At what biaxial strain in the (0001) plane does the strain normal to the plane of WMoTe2S2 (P-6m2) reach -0.35 %, to within 0.08 %? We answer this with calculations using r2SCAN+rVV10 in the unnamed code. Only the settings -1.6, -0.8, +0.8 and +1.6 % can be computed. Intermediate values are not available.

We begin at -1.6 % and obtain 0.75 %.
Our value is too high at this stage. Since a crystal that is stretched in a plane usually gets thinner across it, the next setting to try is +0.8 %, and it gives -0.38 %.
This is within the tolerance, so the search stops here.
Interpolated between the runs, the setting for exactly -0.35 % comes out at about +0.736 %.